**Selecting one of the crystals of two elements by its transverse speed of sound**

This search goes through 10 crystals of two elements to find a transverse speed of sound of 3.0 km/s within 0.1 km/s. The calculations use r2SCAN+SOC in the unnamed code, one candidate at a time.

Previous calculations give the mean nearest-neighbour distance of all candidates. They are shown in the following table.

```
candidate    structure  mean nearest-neighbour distance (Å)
Si4Ge             C2/m                               2.3619
SnTe         rock salt                               3.1844
LuIn3       Cu3Au type                               3.2225
NbZn2      cubic Laves                               2.6433
CdSe          wurtzite                               2.6546
CuAg              Pmmn                               2.6568
SnSe         rock salt                               3.0065
ReO3         ReO3 type                               1.8733
HfN          rock salt                               2.2617
TiPd3       Cu3Au type                               2.7528
```

The choice of candidates is guided by earlier results for crystals of two elements. In these, the transverse speed of sound is mostly lower when the mean nearest-neighbour distance is larger.

1. The search starts with SnTe, which gives 2.2 km/s.
2. This result is too low, so the next candidate should have a smaller mean nearest-neighbour distance. It is SnSe, with a mean nearest-neighbour distance of 3.0065 Å, and gives 2.3 km/s.
3. Too low a result calls for a smaller mean nearest-neighbour distance. The candidate TiPd3, at 2.7528 Å, gives 3.0 km/s.

The result agrees with the target of 3.0 km/s within the tolerance. This crystal is the one looked for.